Which of these 9 crystals that contain cadmium reaches an effective electron mass of 0.045 mₑ within 0.006 mₑ? Running them in turn with LDA in SIESTA 5.4.2. Geometry came from an earlier relaxation with r2SCAN, not with the method used here.

Known from earlier runs: the band gap of each candidate. See the table.

| candidate | structure | band gap (eV) |
|---|---|---|
| MgZnCd3Te5 | R3m | 0.76 |
| Cd4TeSeS2 | P1 | 0.40 |
| MnCd3Te4 | Pmm2 | 0.80 |
| ZnCdGe2O6 | R3 | 1.23 |
| Cd2SeS | P3m1 | 0.55 |
| CdAl2O4 | spinel | 2.77 |
| Al4CdAs4Te | R3m | 0.65 |
| Cd6Te5Se | Cm | 0.37 |
| Cd6SeS5 | Cm | 0.85 |

For crystals that contain cadmium, a larger band gap mostly goes with a larger effective electron mass. That is from earlier results. We use it to pick the next candidate. Started with MnCd3Te4. Got 0.111 mₑ. The value is too high. With a smaller band gap of 0.37 eV, Cd6Te5Se is next and gives 0.041 mₑ. This is the crystal we were looking for. The search ends.